ZnTe (zinc blende): steering its minimum direct gap with the biaxial strain in the (001) plane

Which biaxial strain in the (001) plane brings the minimum direct gap of ZnTe (zinc blende) to 1.135 eV, give or take 0.006 eV? Runs with PBE in GPAW 26.7.0 settle it. The available runs cover -1, 0, +1 and +2 % and nothing in between.

Starting from +1 %, the calculation gives 1.026 eV. That is too low, and a single run does not show which way to go, so a second run follows at −1 %. It gives 1.134 eV. With 1.134 eV at −1 %, the target is reached, after two runs.